Tuning the volume per atom of WS3 (ReO3 type) by biaxial strain in the (111) plane

Calculations with GFN1-xTB in tblite 0.8.0 were used to determine the biaxial strain in the (111) plane for which WS3 (ReO3 type) reaches a volume per atom of 25.433 Å³, within 0.050 Å³. Calculations are available only at -2.4, -1.2, 0, +1.2 and +2.4 %, so the answer is limited to these settings.

We started at +2.4 %, which gives 25.840 Å³. It is known that stretching a crystal usually gives it more volume. As the value so far is too high, the search turned to 0 %, where the result was 25.401 Å³. This is within the tolerance, which ends the search after two runs.